Which strain along [001] under uniaxial stress gives WMo3 (Pmma) a mean nearest-neighbour distance of 2.704 Å? We accept results within 0.001 Å. The calculations use GPAW 26.7.0 with PBEsol. Only a fixed set of settings can be used. These are 0, +1.2, +2.4 and +3.6 %.

We begin with +3.6 % and obtain 2.685 Å.

The first setting lies at the end of the range. Its value is too low. So the search continues on the one side that is left, with +1.2 %. This gives 2.704 Å. The value matches 2.704 Å within the tolerance, and no further run is needed.